This section determines the strain along [0001] under uniaxial stress at which the minimum optical phonon frequency of CdPbTeSe (R3m) reaches 48.7 cm⁻¹, within 0.5 cm⁻¹, using r2SCAN calculations in VASP. Calculations are available only at the settings -1.6, -0.8, 0, +0.8 and +1.6 %.

Starting at 0 %, the calculation returns 46.3 cm⁻¹. The value is below the target, but one result cannot show how the setting should change. A second run at +0.8 % gives 43.8 cm⁻¹. Following a straight line through the two latest results leads to about -0.77 %. The nearest setting, -0.8 %, produces 48.8 cm⁻¹. The result therefore matches the target of 48.7 cm⁻¹ within the tolerance, and no further runs are needed.